The question here is which biaxial strain in the (0001) plane brings the volume per atom of GaInP2 (P3m1) to 22.892 Å³, within 0.100 Å³. I ran HSE06 in VASP 6.6.1 to find it. The available runs cover -3, -1.5, 0, +1.5 and +3 % and nothing in between.

The run at -3 % comes out at 21.913 Å³. At this point the value was too low, and it is known that stretching a crystal usually gives it more volume. Following that, I tried -1.5 %, which gave 22.392 Å³. From a straight line through the last two runs I expect the target near +0.1 %, so I go to 0 %, the closest available. The result is 22.874 Å³. That is close enough, so no further runs were needed.